Finding the thickness of a film with (11-20) faces that gives MgZn3S4 (P3m1) the wanted band gap

Using PBEsol in GPAW, we look for the thickness of a film with (11-20) faces at which the band gap of MgZn3S4 (P3m1) equals 3.20 eV to within 0.02 eV. Keep in mind that calculations are available only at 3.8, 5.7, 7.7 and 9.6 Å, so the answer has to be one of these settings.

A first run at 5.7 Å gives 2.87 eV. The result falls short of the target. A second point is needed to see the trend, and at 7.7 Å we find 2.82 eV. The direction was wrong. On the other side, at 3.8 Å, we find 3.20 eV. This meets the target of 3.20 eV within the tolerance, so no further runs are needed.